## Which of the films with (11-20) faces meets a target electron affinity

Here we search 9 films with (11-20) faces for an electron affinity of 4.47 eV, to within 0.03 eV. Each candidate is calculated in turn with rev-vdW-DF2, using VASP 6.6.1. Before these calculations, the crystal structures were relaxed with PBEsol.

Here is the band gap for each candidate, taken from earlier calculations.

| candidate | crystal structure | film | band gap (eV) |
|---|---|---|---|
| ScInSe3(11-20) | P6_3/mmc | 8.6 Å | 0.992 |
| SnGeSiC(11-20) | P3m1 | 7.4 Å | 0.254 |
| Si3Ge(11-20) | R3m | 7.8 Å, H-capped | 1.208 |
| Al4C3(11-20) | R-3m | 5.0 Å | 0.261 |
| SnPbSeS(11-20) | R3m | 8.4 Å | 0.881 |
| ScAlInN3(11-20) | P3m1 | 9.4 Å | 0.396 |
| AlInSbP(11-20) | R3m | 10.5 Å | 0.332 |
| NbCuO3(11-20) | R-3c | 10.3 Å | 0.921 |
| LiAlS2(11-20) | P3m1 | 11.3 Å | 2.413 |

Previous results for films with (11-20) faces point to a simple pattern. Where the band gap is larger, the electron affinity is mostly smaller, and the search follows that.

The search opens with LiAlS2(11-20), and the result is 3.79 eV.

Since the value falls short, we turn to Si3Ge(11-20), with a smaller band gap of 1.208 eV. The result is 3.64 eV.

Against the rule of thumb, Si3Ge(11-20) took the result further from the target. Clearly band gap is not the whole story, and we continue. Since the value falls short, we turn to SnGeSiC(11-20), with a smaller band gap of 0.254 eV. The result is 4.47 eV.

This crystal meets the target, so the search is done.